Target film height of Mg2SnBr6 (single layer): determination of the biaxial strain in its plane

The biaxial strain in its plane is sought at which Mg2SnBr6 (single layer) has a film height of 3.385 Å within 0.008 Å. Each run is a PBE calculation in SIESTA. The accessible settings are limited to -1.6, -0.8, 0, +0.8 and +1.6 %.

At 0 %, the first result is 3.328 Å. Too low, with no direction known from one run. A second run at +1.6 % gives 3.248 Å. By a straight line through the last two results, the target lies at about -1.14 %. Run at the nearest setting, -0.8 %: 3.369 Å. Right direction, too short a step. The next run, further on at -1.6 %, gives 3.410 Å. Between the neighbouring settings -1.6 % and -0.8 %, the results pass the target 3.385 Å without either coming within the tolerance. Setting -0.8 % comes closest, with 3.369 Å. By linear interpolation the target would be reached at about -1.11 %.